The question here is which share of Te replaced by S sets the lattice parameter b of WMo3Te8 (Pm) to 3.4191 Å, within 0.0200 Å, and we answer it with LDA calculations in SIESTA. Calculations are possible at 0, 12.5, 87.5 and 100 % and at no intermediate or further settings.

The search begins at 0 %, where the result is 3.4800 Å.

A first result above the target at the outermost setting leaves only one direction open. The search therefore turns to 87.5 % and finds 3.1709 Å.

Drawing a straight line through the last two results, we expect the target at about 17 %. The nearest setting, 12.5 %, yields 3.4225 Å.

This lies within the tolerance of the target, so the search ends.